# Matching a target density within a set of crystals of two elements

A search is made among 14 crystals of two elements for a density of 6.71 g/cm³, within 0.50 g/cm³. One candidate at a time is calculated, with PBE in VASP.

For guidance, the already known mean atomic mass of every candidate is tabulated below.

```
candidate,mean atomic mass (u)
SiO2 (P3_121),20
B3N2 (P-6m2),12
GaAs (Pa-3),72
MoSi7 (P1),37
Ta3Ga (P6_3/mmc),153
InB2 (R-3m),45
Fe3N2 (Pm-3m),39
Ho4S (I4_1/amd),138
Al2C3 (Pm-3m),18
TaSi2 (R3m),79
Be4Se3 (Cm),39
TiTa2 (Immm),137
InH (P4/mmm),58
Os2Sn (P6/mmm),166
```

The choice was guided by earlier results for crystals of two elements: where the mean atomic mass is higher, the density is mostly higher as well.

1. Ho4S is calculated first. Its density comes out as 8.23 g/cm³.
2. The result is too high, so a crystal with a lower mean atomic mass is taken next: TiTa2, with 137 u. It gives 12.54 g/cm³.
3. Contrary to the rule of thumb, the value for TiTa2 lies further from the target. Evidently more than the mean atomic mass matters. The search proceeds. Since the last value exceeds the target, a candidate with a lower mean atomic mass is chosen. InH (58 u) gives 5.99 g/cm³.
4. A straight line through the last two points meets the target at a mean atomic mass of about 67 u. GaAs is taken as nearest, at 72 u, and gives 5.48 g/cm³.
5. The rule of thumb fails for GaAs: its result lies further from the target. The mean atomic mass therefore does not decide alone. More candidates follow. To bring the result up, TaSi2 is calculated next, with a higher mean atomic mass of 79 u. It gives 6.72 g/cm³.

With this, a crystal matching the target of 6.71 g/cm³ is identified. The search ends here.